Which biaxial strain in the (100) plane gives Al2Ga2AsP3 (Pm) a volume per atom of 21.04 Å³, within 0.06 Å³? Runs with PBE+D3(BJ) in GPAW settle it. The available settings are 0, +1.2, +2.4 and +3.6 %, and no others can be run.

The search starts at +3.6 %, with a result of 22.22 Å³. The value so far is too high. Since stretching a crystal usually gives it more volume, the next setting is +2.4 %. It gives 21.83 Å³. A straight line through the last two runs reaches the target at about 0.0 %. The nearest available setting is 0 %, which gives 21.07 Å³. The result lies within the tolerance, so no further run is needed.

The table gives every run from this text in the order it was made.

| strain (%) | volume per atom (Å³) |
|---|---|
| 3.6 | 22.22 |
| 2.4 | 21.83 |
| 0 | 21.07 |